Candidates from crystals that contain antimony with a target Young's modulus

Candidates: 13 crystals that contain antimony. Target: a Young's modulus of 56 GPa, within 2 GPa. Method SevenNet-0, code SevenNet, one candidate per run.

From earlier calculations, the mean nearest-neighbour distance values are as follows.

| candidate | mean nearest-neighbour distance (Å) |
|---|---|
| Ga5SbAs4 (R3m) | 2.5003 |
| Al2In4Sb5As (P3m1) | 2.7445 |
| Sr4BiSb (I4mm) | 3.3732 |
| Al4Sb3As (R3m) | 2.6045 |
| In6SbAsP4 (C222) | 2.6199 |
| Al3SbAs2 (P3m1) | 2.4956 |
| InSbOF5 (C2/m) | 1.9996 |
| Ga3In3Sb3As2P (Pm) | 2.5647 |
| Mn2Cu2SbAs (P2_1/m) | 2.5218 |
| Fe2Sb2O7 (C2/m) | 1.9530 |
| Ca4BiSbO (Cmcm) | 2.7122 |
| AlGaSbAs (P3m1) | 2.5327 |
| Os2Sb2O7 (Fd-3m) | 2.0669 |

In earlier results for crystals that contain antimony, the Young's modulus is mostly lower when the mean nearest-neighbour distance is larger. This is used to choose the next candidate. The search starts with Al3SbAs2, which gives 64 GPa. Since the value is above the target, a candidate with a larger mean nearest-neighbour distance follows: Ga3In3Sb3As2P, at 2.5647 Å. Result: 43 GPa. To bring the value up, Ga5SbAs4 is taken next, with a smaller mean nearest-neighbour distance of 2.5003 Å. It gives 57 GPa. This is the crystal sought, and the search ends.